Using VASP with LDA, I searched for the share of Si replaced by Ge at which the band gap of SiO2 (rutile) comes to 2.54 eV, within 0.20 eV. The settings we could run are 0, 25, 50, 75 and 100 %. Nothing in between was computed.

Run 1 at 25 % comes out at 4.05 eV. That's too high, and one run doesn't show which way to go, so the next is at 0 %. It gives 5.67 eV. Drawing a straight line through the last two results puts the target near 48 %. I ran the nearest setting, 50 %, and got 3.30 eV. The last two runs, joined by a straight line, hit the target at roughly 66 %. 75 % is the nearest setting I can use, and it gives 2.56 eV. That is within the tolerance, so the search stops here.